# Selecting from crystals of space group P2_1/c by volume per atom

Which of 10 crystals of space group P2_1/c has a volume per atom of 16.48 Å³, within 0.80 Å³? The volume per atom is calculated with PET-OMat-S in UPET, one candidate at a time. Known for all candidates is the mean atomic mass, listed here:

```
candidate  mean atomic mass (u)
K3GaSe3                      61
K3GaS3                       40
MgVBiO5                      46
La2MgTiO6                    45
ScNbO4                       34
Mn2AsP                       54
K3GaTe3                      81
Ti2SeS                       52
YNbO4                        41
ZrHfS4                       66
```

The choice rests on earlier results for crystals of space group P2_1/c, in which a higher mean atomic mass mostly comes with a larger volume per atom.

The search starts with ScNbO4, which gives 11.30 Å³. That is too low, so a crystal with a higher mean atomic mass comes next: YNbO4, with 41 u. It gives 13.54 Å³. The last two results, joined by a straight line, suggest a mean atomic mass of about 50 u. Among the remaining crystals, Ti2SeS at 52 u is closest. It gives 16.42 Å³. Its result matches the target of 16.48 Å³ within the tolerance, and the search stops after three runs.